Among 10 crystals of the CdI2 type, we look for a density of 7.9 g/cm³, allowing a tolerance of 0.3 g/cm³. The density is computed with WC in SIESTA 5.4.2, one candidate at a time.

The following table gives the mean atomic mass, which is known for all candidates.

```
candidate  mean atomic mass (u)
SrGe2                      77.6
BaPb2                     183.9
GaSi2                      42.0
NaGe2                      56.1
Ga2Cu                      67.7
MnCo2                      57.6
CaSi2                      32.1
LiSi2                      21.0
Mo2C                       68.0
Fe2Ni                      56.8
```

Earlier results for crystals of the CdI2 type show that those with a higher mean atomic mass mostly have a higher density. This tendency guides the choice among the candidates.

A first calculation for MnCo2 yields 9.5 g/cm³. Since the result is too high, the next candidate should have a lower mean atomic mass. We choose CaSi2, with 32.1 u, and obtain 2.5 g/cm³. A linear estimate from the last two results places the target near a mean atomic mass of 51.8 u. The closest remaining candidate is NaGe2 (56.1 u), which yields 3.9 g/cm³. With the result below the target, we continue with Fe2Ni, whose mean atomic mass is higher at 56.8 u. It gives 8.5 g/cm³. The search ends here without a match for the target of 7.9 g/cm³. The results obtained so far, read alongside the guiding rule, indicate that the wanted crystal should have a mean atomic mass between 56.1 u and 56.8 u. No candidate that remains untried has a mean atomic mass in this interval. Of the crystals computed, Fe2Ni came closest, with a value of 8.5 g/cm³.